For AlGa2P3 (Imm2), the share of Ga replaced by In is varied until the density reaches 3.96 g/cm³, within 0.03 g/cm³. Each value comes from PBE in the unnamed code. Settings available for runs: 0, 25, 50, 75 and 100 %. Intermediate values are not covered.

Starting at 25 %, the result is 3.59 g/cm³. Too low, but one run alone gives no direction. A second run at 50 % gives 3.73 g/cm³. A straight line through the last two runs reaches the target at about 91 %. The nearest available setting is 100 %, which gives 3.97 g/cm³. This meets the target of 3.96 g/cm³ within tolerance, and the search ends after three runs in total.

The following table gives every run from this page in the order it was made.

```
share replaced (%)  density (g/cm³)
25                             3.59
50                             3.73
100                            3.97
```